The question is at which strain along [100] under uniaxial stress the volume per atom of ZrSnPb2O6 (Pmm2) reaches 14.75 Å³, within 0.01 Å³. I answered it with PBE calculations in VASP. The available settings for runs are -1.5, -0.75, 0, +0.75 and +1.5 %, and no others.

The first setting is +0.75 %. The result is 14.70 Å³.

The value so far is too low. Since stretching a crystal usually gives it more volume, the next run was +1.5 %, which gave 14.75 Å³. That is close enough to 14.75 Å³, so no further runs are needed.